## Search over pressure for a target minimum optical phonon frequency in LaYO3 (P3m1)

The question was at which pressure the minimum optical phonon frequency of LaYO3 (P3m1) reaches 122.09 cm⁻¹, within 0.50 cm⁻¹. We answered it with PBEsol calculations in VASP. Runs were only possible at 0, 1.5, 3 and 6 GPa.

A first run was made at 0 GPa and gave 119.59 cm⁻¹. After the first run at the end of the range gave too low a value, the only settings left were on one side of it. We ran 3 GPa next. The result was 124.30 cm⁻¹. Following a straight line through the last two points, the target should be reached near 1.6 GPa. We used 1.5 GPa, the nearest available setting, and obtained 121.96 cm⁻¹. That result met the target of 122.09 cm⁻¹, and no further runs were made.